The task is to find out at which biaxial strain in the (001) plane the strain normal to the plane of TaC (rock salt) equals 0.3 %, within 0.1 %, using calculations with PBE in GPAW 26.7.0. We can only run the calculations at the following settings: -1.6, -0.8, +0.8 and +1.6 %. Values in between are not available.

Our first run is at +0.8 %. It gives -0.3 %. The value so far is too low. Since a crystal that is stretched in a plane usually gets thinner across it, the next run uses -0.8 %, and it gives 0.3 %. That is close enough to the target of 0.3 %, so the search stops here after two runs.